# Looking among crystals that contain arsenic for a given minimum direct gap

I look among 11 crystals that contain arsenic for one with a minimum direct gap of 1.79 eV, to within 0.09 eV. Each candidate is calculated in turn with LAK in VASP. Structure relaxation was done earlier, with PBE.

For all candidates the mean atomic mass is known beforehand, as listed here:

| candidate | structure | mean atomic mass (u) |
|---|---|---|
| Al3Ga2As5 | R3m | 59.5 |
| Al2AsP | P3m1 | 40.0 |
| GaInAs2 | P3m1 | 83.6 |
| Ga4BAs5 | R3m | 66.4 |
| HgAs2O6 | P-31m | 49.6 |
| GaInSbAs | P3m1 | 95.3 |
| Al2Ga3As5 | I-4m2 | 63.8 |
| Al2GaAs2P | Imm2 | 50.8 |
| Al2GaSbAs2 | Cm | 65.9 |
| Al6GaAs6P | Imm2 | 50.9 |
| CdAs | Pbca | 93.7 |

Earlier results for crystals that contain arsenic show that those with a higher mean atomic mass mostly have a smaller minimum direct gap. I use this to choose the next candidate. For Ga4BAs5, the first candidate, the minimum direct gap is 0.24 eV. Below target, so I go to Al2AsP, with a lower mean atomic mass of 40.0 u, and get 2.68 eV. Linear estimate: a mean atomic mass of about 49.6 u. Among the remaining crystals HgAs2O6 comes closest at 49.6 u. It gives 1.91 eV. The linear estimate from the last two results is a mean atomic mass of roughly 51.1 u. The closest remaining candidate is Al6GaAs6P, at 50.9 u. Result: 2.11 eV. The result for Al6GaAs6P moved away from the target, against the rule of thumb, so mean atomic mass is not all that counts. I carry on. Since the value is too high, I pick Al3Ga2As5, whose mean atomic mass is higher at 59.5 u. Result: 1.76 eV. The search ends with Al3Ga2As5 at 1.76 eV, in five runs.